Which of 10 crystals of space group Pm reaches a minimum direct gap of 1.27 eV, within 0.09 eV? We compute candidates one by one using PBEsol in GPAW 26.7.0. We take structures that were relaxed beforehand with PBE, not with the method of these calculations.

For guidance we list the known mean atomic mass of each candidate:

```json
[
  {"candidate": "Sb2As2Te5Se", "mean atomic mass (u)": 111.03},
  {"candidate": "KLiH2O2", "mean atomic mass (u)": 13.34},
  {"candidate": "HfMoO5", "mean atomic mass (u)": 50.63},
  {"candidate": "Si5PbN8", "mean atomic mass (u)": 32.83},
  {"candidate": "NbBiTe5", "mean atomic mass (u)": 134.27},
  {"candidate": "Mg2ZnCdTe4", "mean atomic mass (u)": 92.10},
  {"candidate": "HfSi5N8", "mean atomic mass (u)": 30.78},
  {"candidate": "HfSi3GeSnN8", "mean atomic mass (u)": 40.44},
  {"candidate": "TaVO5", "mean atomic mass (u)": 44.56},
  {"candidate": "SiGeSn2O8", "mean atomic mass (u)": 38.84}
]
```

Earlier results for crystals of space group Pm show that those with a higher mean atomic mass mostly have a smaller minimum direct gap. This guides the choice of candidates.

Starting candidate NbBiTe5. Result: 0.56 eV. Too low. We pick Sb2As2Te5Se with a lower mean atomic mass of 111.03 u and obtain 0.37 eV. Sb2As2Te5Se breaks the expected trend and moves the value away from the target. We note that the mean atomic mass is not everything and continue. We need a higher value and turn to Mg2ZnCdTe4, with a lower mean atomic mass of 92.10 u. It returns 1.31 eV. The result meets the target of 1.27 eV, so this crystal is the answer.